We look for the biaxial strain in the (001) plane that gives BaTiO3 (cubic perovskite) a volume per atom of 13.318 Å³, within 0.030 Å³. Each run is a PET-OMat-S calculation in UPET 0.3.1. Runs were possible at a fixed set of settings only. These were -1.2, 0, +1.2 and +2.4 %.

At 0 %, the calculation gives 13.124 Å³. The search tries +1.2 % next and gets 13.326 Å³. The reason for this choice is simple. The value was too low, and stretching a crystal usually gives it more volume. The value is within the tolerance. No further runs are needed. Exactly 13.318 Å³ would lie near +1.15 %, if we interpolate between the runs.